Which of 10 crystals that contain cadmium has an elastic constant C11 of 75.3 GPa, within 2.0 GPa? To answer this, we calculate the elastic constant C11 of one candidate after another with PBEsol in SIESTA.

Earlier calculations provide the volume per atom for every candidate. These values are collected below.

| candidate | structure | volume per atom (Å³) |
|---|---|---|
| In2CdO4 | spinel | 14.157 |
| Mg2Cd3TeS4 | I-4m2 | 25.788 |
| CaLi4CdSi2 | R-3m | 16.628 |
| Cd2TeSe | R3m | 31.665 |
| Cd8Te4Se3S | P3m1 | 30.257 |
| MgCdAg2 | Heusler | 17.895 |
| MgCd2SeS2 | P3m1 | 25.454 |
| Li6ZnCd | R-3m | 16.088 |
| CdCN2 | R-3m | 13.163 |
| Cd4SeS3 | P3m1 | 25.753 |

The choice is guided by a tendency seen in earlier results for crystals that contain cadmium: a larger volume per atom mostly goes with a lower elastic constant C11.

We begin with Cd4SeS3, for which the calculation gives 84.4 GPa.

As the result is too high, we proceed to Mg2Cd3TeS4, whose volume per atom of 25.788 Å³ is larger. The calculation gives 84.4 GPa.

Too high a value calls for a larger volume per atom. The next candidate is Cd8Te4Se3S, at 30.257 Å³, and it yields 67.3 GPa.

Consider what the calculations have established. By the guiding rule and the values already obtained, the sought crystal ought to have a volume per atom lying between 25.788 Å³ and 30.257 Å³. Among the candidates not yet examined, none does. The search therefore finds no crystal, and the nearest result remains 67.3 GPa for Cd8Te4Se3S.